Among 8 crystals of space group P-6m2 that contain antimony, the workflow searches for one with a formation energy of −0.971 eV/atom within 0.090 eV/atom. The formation energy is obtained from rev-vdW-DF2 calculations in CP2K 2026.2, one candidate at a time.

For all candidates, the mean atomic mass is available before the search begins. The values are as follows.

```
candidate  mean atomic mass (u)
Al2B2SbN3                  29.9
VSbAs2F2                   60.1
NbSbAs2F2                  67.1
BSbN2                      40.1
B2SbN                      39.3
TaSbAs2F2                  81.8
WSbBr                     128.5
BaLiSb                     88.7
```

Previous results for crystals of space group P-6m2 that contain antimony point to a common trend, in which candidates with a higher mean atomic mass mostly have a lower formation energy. This trend is used to pick the next candidate.

For the first candidate, BSbN2, the calculation gives 1.197 eV/atom. The result is above the target. The search therefore moves to a crystal with a higher mean atomic mass, BaLiSb (88.7 u), which gives −0.942 eV/atom. This value matches −0.971 eV/atom within the tolerance, so this crystal is the one that was looked for.